Tuning the density of states near the Fermi level of MnRuP2 (P2_1/m) by biaxial strain in the (100) plane

The question is at which biaxial strain in the (100) plane the density of states near the Fermi level of MnRuP2 (P2_1/m) reaches 0.399 states/eV per atom, within 0.010 states/eV per atom. I answer it with PBEsol calculations in GPAW. My calculations are restricted to the settings -4.5, -3, -1.5 and 0 %, so I cannot evaluate any value in between.

The first run, at 0 %, gives 0.577 states/eV per atom.

The first run, at the extreme end of the available settings, gave a result that was too high, so only the settings on one side of it remain. I continue with -3 %, which gives 0.402 states/eV per atom. This is within the tolerance, so I stop here.